Goal: find which of 14 crystals of space group C2/m has a density of 8.1 g/cm³, within 0.2 g/cm³. Candidates are calculated one at a time with CHGNet 0.3.0+D3(BJ) in the chgnet package.

Known mean atomic masses of the candidates:

| candidate | mean atomic mass (u) |
|---|---|
| Ta2ZnO6 | 58 |
| HfTi3O8 | 38 |
| Al2S3 | 30 |
| YSc3In2N6 | 45 |
| ZrHf3S8 | 74 |
| WMoSe4 | 99 |
| Rb12IBr10Cl | 83 |
| CaCdBr4 | 79 |
| W2SeS3 | 90 |
| LuTiClO3 | 51 |
| LiNbO3 | 30 |
| Al2Se3 | 58 |
| Al2O3 | 20 |
| GeSn2Se6 | 87 |

Earlier results for crystals of space group C2/m show that those with a higher mean atomic mass mostly have a higher density. This guides the choice.

1. The first candidate is Al2S3, with a density of 2.7 g/cm³.
2. Below target. The next candidate, WMoSe4, has a higher mean atomic mass of 99 u and gives 8.3 g/cm³.

This crystal fits the target within tolerance, so the search stops here.